# Tuning the lattice parameter b of PtSn3Se2S6 (Cm) by pressure

Target: a lattice parameter b of 3.6746 Å for PtSn3Se2S6 (Cm), within 0.0010 Å. Calculations with PBE+D3(BJ) in VASP 6.6.1 search over pressure. Only the settings 0, 1, 2 and 3 GPa are available for runs.

Run one: 0 GPa, with 3.6834 Å. Because pressure usually shortens the lattice parameters, a value that is too high points to 2 GPa. That setting gives 3.6664 Å. A linear estimate from the last two runs puts the target near 1.0 GPa. The closest setting, 1 GPa, yields 3.6745 Å. With 3.6745 Å at 1 GPa, the target of 3.6746 Å is met after three runs.